We want the mean nearest-neighbour distance of HfAlGaMoO8 (Cm) to be 1.857 Å, within 0.001 Å, and vary the biaxial strain in the (010) plane to get there. The calculations use PBEsol in VASP 6.6.1. Only the following settings can be run: -2.4, -1.2, 0, +1.2 and +2.4 %.

The first run, at 0 %, gives 1.851 Å.
So far the result is too low. From physics we know that stretching a crystal usually moves its atoms apart. Following that, the next run is at +2.4 %, which gives 1.862 Å.
From the last two results, a straight line meets the target at roughly +1.3 %. The run at +1.2 %, the closest available, gives 1.857 Å.
The result falls within the tolerance. No further runs are needed.